At which biaxial strain in the (0001) plane does the mean nearest-neighbour distance of Al2Ga3Sb5 (R3m) come to 2.668 Å, within 0.001 Å? Calculations with PET-MAD-S 1.6 in UPET are used to answer this. Calculations are available only at the following settings: 0, +1.5, +3 and +4.5 %.

The search begins at +3 %, which gives 2.671 Å. As the result to date is too high, and because stretching a crystal usually moves its atoms apart, the search moves to +1.5 %. This gives 2.668 Å. This is within the tolerance, and the search ends after two runs.